The question addressed is which of 8 crystals of space group P-3m1 that contain carbon reaches a density of 4.72 g/cm³, within 0.10 g/cm³. The density is obtained candidate by candidate from PBE calculations in VASP 6.6.1.

As a basis for the selection, the table lists the previously known mean atomic mass of each candidate.

```
candidate  mean atomic mass (u)
Al2C3                        18
P2C3                         20
Fe2C3                        30
V2AlC                        35
MgSc2C2                      28
In3C2                        74
Mg2C3                        17
Si3C4                        19
```

Since earlier results for crystals of space group P-3m1 that contain carbon show a higher density mostly where the mean atomic mass is higher, the candidates are chosen with this in view. The first calculation, for Al2C3, gives 3.47 g/cm³. Since the result is too low, the search moves to a higher mean atomic mass. The candidate V2AlC, whose mean atomic mass is 35 u, gives 4.79 g/cm³. It is thus the crystal that was sought, and the search ends here.